Picking a crystal with a set longitudinal speed of sound from crystals that contain oxygen

Which of 10 crystals that contain oxygen has a longitudinal speed of sound of 5.726 km/s, within 0.080 km/s? The longitudinal speed of sound is calculated for one candidate at a time, with MACE-MPA-0 in MACE 0.3.16. The volume per atom of each candidate is known from earlier calculations and is listed below.

| candidate | volume per atom (Å³) |
|---|---|
| Sr2TiIrO6 (P4/mmm) | 12.519 |
| BPO4 (I-4) | 11.070 |
| CdSn2O5 (Cmcm) | 14.632 |
| Ca2ScNbO6 (Pmm2) | 13.925 |
| MgZnCdO3 (C2/m) | 11.223 |
| LuTaO4 (Cmmm) | 12.950 |
| LuNb2AlO8 (Cm) | 13.819 |
| HfSi2SnO8 (I-4m2) | 10.989 |
| ScAlO3 (R3) | 10.262 |
| Hf2ZnHgO6 (R3) | 12.995 |

For crystals that contain oxygen, earlier results suggest that the volume per atom and the longitudinal speed of sound tend to move in opposite directions. Candidates with a larger volume per atom are therefore expected to have a lower longitudinal speed of sound.

1. For Hf2ZnHgO6, the first candidate, the calculated longitudinal speed of sound is 3.732 km/s.
2. The result lies below the target. The next candidate therefore has a smaller volume per atom: HfSi2SnO8, at 10.989 Å³, which gives 7.338 km/s.
3. Too high. A larger volume per atom should help, so LuTaO4 (12.950 Å³) comes next and yields 5.724 km/s.

This crystal meets the target within the tolerance, which ends the search after three runs.